The aim was to find which of 13 films that contain gallium had an ionisation energy of 5.86 eV, within 0.05 eV. The ionisation energy was calculated for one candidate at a time with r2SCAN in VASP 6.6.1. The table below lists the mean nearest-neighbour distance of the candidates, taken from earlier calculations.

| candidate | crystal structure | film | mean nearest-neighbour distance (Å) |
|---|---|---|---|
| Ga2In2SbAs3(010) | Cm | 8.4 Å | 2.528 |
| AlGa3As3P(010) | Cm | 9.9 Å | 2.390 |
| SrAl2GaAs(11-20) | P3m1 | 4.2 Å | 2.622 |
| Ga2GeS(110) | I-42d | 4.0 Å | 2.358 |
| Ga5P4N(100) | Imm2 | 5.6 Å | 2.169 |
| LiGaSe2(110) | I-42d | 6.2 Å | 2.376 |
| GaIn2P3(010) | Imm2 | 18.2 Å | 2.430 |
| Ga5As4P(100) | Imm2 | 4.0 Å | 2.354 |
| GaAgO2(11-20) | R-3m | 7.5 Å | 1.953 |
| Al5GaSb6(010) | Cm | 6.6 Å | 2.666 |
| Ga3In2SbAs4(100) | I-4m2 | 8.4 Å | 2.520 |
| GaB2N3(100) | Imm2 | 4.1 Å | 1.554 |
| Ga3InAs2P2(010) | Cm | 8.0 Å | 2.385 |

The choice of the next candidate was guided by earlier results for films that contain gallium: in these, a larger mean nearest-neighbour distance was mostly found together with a lower ionisation energy.

1. The search began with Ga2GeS(110), whose ionisation energy came out as 5.37 eV.
2. The result was below the target, and the next candidate was chosen with a smaller mean nearest-neighbour distance. This was GaAgO2(11-20) (1.953 Å), which gave 5.34 eV.
3. Against expectation from the mean nearest-neighbour distance, the result for GaAgO2(11-20) moved away from the target. The search continued with other candidates. To raise the value, a smaller mean nearest-neighbour distance was needed. GaB2N3(100), with a mean nearest-neighbour distance of 1.554 Å, came next and gave 5.83 eV.

This was the crystal that had been looked for, and the search ended after three runs.